Finding the pressure at which TiNiSi (Pnma) has the wanted density

The question for TiNiSi (Pnma) is at which pressure its density reaches 5.869 g/cm³, within 0.020 g/cm³. We answer it with PBE calculations in VASP. We can run the calculation at 0, 3, 6 and 9 GPa, but not at settings between these values.

Our first calculation was done at 0 GPa. It gives 5.638 g/cm³. Our current value was too low. Physics helps here: pressure raises the density. That fixes the side of the next setting, 3 GPa, and the run there gave 5.734 g/cm³. A linear estimate from the two most recent runs gives about 7.2 GPa. The nearest available setting is 6 GPa, which yields 5.826 g/cm³. The direction was right, but the step was too short. At 9 GPa, further along, the result is 5.913 g/cm³. The target of 5.869 g/cm³ lies between the results for 6 GPa and 9 GPa, which are neighbouring settings, but neither result falls within the tolerance. The closest is 6 GPa, at 5.826 g/cm³. A straight line between the two results reaches the target at about 7.5 GPa.

Here is the full list of runs described in this section, in the order in which they were carried out.

| pressure (GPa) | density (g/cm³) |
|---|---|
| 0 | 5.638 |
| 3 | 5.734 |
| 6 | 5.826 |
| 9 | 5.913 |